## A crystal with a chosen elastic constant C33, picked from crystals that contain barium

This entry searches 13 crystals that contain barium for one with an elastic constant C33 of 289 GPa, within 9 GPa. Candidates are calculated one by one with MACE-MPA-0 in MACE 0.3.16. Mean nearest-neighbour distance for each candidate, from earlier calculations:

```
candidate             mean nearest-neighbour distance (Å)
Ba3Te2Se (P-6m2)                                   3.4617
BaZrS3 (P6_3/mmc)                                  2.7545
Ba2GaSbO6 (P4/mmm)                                 2.1693
BaSrSnPbO6 (P3m1)                                  2.2114
BaTiAl2O6 (P4/mmm)                                 2.0013
Ba2SrSn3O9 (P-3m1)                                 2.2472
Ba2SrHf3O9 (P4/mmm)                                2.2562
BaCa2PbSe (P4/mmm)                                 3.0817
Ba2LaVCu2O8 (P4/mmm)                               2.1129
BaPbSO2 (P4/mmm)                                   2.4867
Ba3ZnP2Se (P4/mmm)                                 2.7885
BaMgAsCl (P4/nmm)                                  2.6955
Ba3ZrSn2O9 (P4/mmm)                                2.2690
```

For crystals that contain barium, earlier results indicate that the elastic constant C33 is mostly lower where the mean nearest-neighbour distance is larger. The search uses this to decide which candidate to try.

The first candidate is Ba2SrSn3O9. Its elastic constant C33 is 241 GPa. Below the target. A smaller mean nearest-neighbour distance is needed, so BaTiAl2O6 comes next, with 2.0013 Å. Its result is 292 GPa. This is the crystal searched for. The search ends.